### Finding a wanted volume per atom among crystals that contain oxygen

Among 12 crystals that contain oxygen, you look for a volume per atom of 12.81 Å³, with a tolerance of 0.30 Å³. The calculations run one by one in Quantum ESPRESSO with PBEsol. For each candidate you already know the mean atomic mass, as listed here.

```
candidate,structure,mean atomic mass (u)
Ba2SO,Pnnm,80.7
ZnGa2SiO6,P4/mmm,32.9
Li2NbBiO6,R-3,41.2
BaSr3O4,Pm-3m,58.0
ZrO2,P4_2/mnm,41.1
IrWO5,Amm2,65.2
Y2TiGeO6,R32,39.4
ReW2MoO12,P4mm,52.6
Ti2NbWO8,P2/m,41.7
NbIr2WO8,Pm,65.8
BaZrTiSnO6,P4mm,49.1
TiSiO4,I4_1md,23.3
```

Past results for crystals that contain oxygen guide the search. In these crystals a higher mean atomic mass mostly means a larger volume per atom.

First you compute BaSr3O4 and get 17.98 Å³.

The result lies above the target. You move to a lower mean atomic mass and pick ZrO2 (41.1 u), which yields 12.71 Å³.

The value is close enough to 12.81 Å³, so this crystal is the answer.